The biaxial strain in the (001) plane at which Ba2TiSnO6 (P4/mmm) reaches a given in-plane stress

At what biaxial strain in the (001) plane does the in-plane stress of Ba2TiSnO6 (P4/mmm) come to −1.91 GPa, within 0.40 GPa? This is answered by calculations with rigid-ion Morse, carried out in LAMMPS 22 Jul 2025. The settings covered by the runs are -1.6, -0.8, +0.8 and +1.6 %. No other settings can be checked with this data.

The search starts at −1.6 %, where the result is −4.55 GPa.

The current value is too low, and more stretching needs more tensile stress. The search therefore moves to +0.8 %, which gives 2.01 GPa.

A straight line through the last two runs reaches the target at about −0.63 %. The nearest available setting is −0.8 %, which gives −2.18 GPa.

Since this falls within the tolerance, the search is complete.

The following table gives each of these runs in turn, in the same order as they were carried out.

```
strain (%)  in-plane stress (GPa)
−1.6                        −4.55
0.8                          2.01
−0.8                        −2.18
```